For ScTaO4 (Cmc2_1), we want the biaxial strain in the (001) plane at which its minimum direct gap equals 3.116 eV within 0.020 eV. Runs with PBEsol in Quantum ESPRESSO 7.5 settle this. Only the settings 0, +1, +2 and +3 % were available for the calculations.

We start at 0 %, which gives 3.447 eV. Our first run used the outermost setting there is, and the value it gave is too high. That leaves just one side to explore, so we move on to +1 %, which yields 3.299 eV. From the last two runs, a linear estimate gives about +2.2 %. We take the nearest available setting, +2 %, and obtain 3.127 eV. That is close enough to the target of 3.116 eV, and the search stops after three runs.